The aim is to identify, among 15 crystals of space group Pmmm, a crystal whose Young's modulus is 282.5 GPa within 8.0 GPa. Calculations with SevenNet-0 in SevenNet 0.13.0 are performed on one candidate at a time.

For each candidate the formation energy is known from prior calculations, as set out below.

```json
[
  {"candidate": "FeNiAuPt", "formation energy (eV/atom)": -0.020},
  {"candidate": "MgTiB4", "formation energy (eV/atom)": -0.620},
  {"candidate": "Cs2CdPbBrCl5", "formation energy (eV/atom)": -1.545},
  {"candidate": "TaRuO4", "formation energy (eV/atom)": -1.917},
  {"candidate": "TiTaAl2", "formation energy (eV/atom)": -0.372},
  {"candidate": "FeCoNi2", "formation energy (eV/atom)": -0.012},
  {"candidate": "Ti2SiSnO8", "formation energy (eV/atom)": -2.501},
  {"candidate": "InCuAgIr", "formation energy (eV/atom)": 0.079},
  {"candidate": "Sc2TaNbO8", "formation energy (eV/atom)": -3.101},
  {"candidate": "Fe2CoNi5", "formation energy (eV/atom)": -0.027},
  {"candidate": "MnCoNi5Pt", "formation energy (eV/atom)": -0.031},
  {"candidate": "SnSiO4", "formation energy (eV/atom)": -1.925},
  {"candidate": "CoNiW2", "formation energy (eV/atom)": -0.008},
  {"candidate": "TaNbW2", "formation energy (eV/atom)": -0.146},
  {"candidate": "AlRhMo", "formation energy (eV/atom)": 0.032}
]
```

For crystals of space group Pmmm, the Young's modulus has been found in most cases to decrease as the formation energy increases, which informs the selection of the next candidate.

Starting with FeCoNi2, the calculated Young's modulus amounts to 136.6 GPa.

This result is too low, so a crystal with a lower formation energy is taken next: SnSiO4, whose formation energy is -1.925 eV/atom. It gives 279.5 GPa.

The value lies within the tolerance of the target, and the crystal sought has been identified after two runs.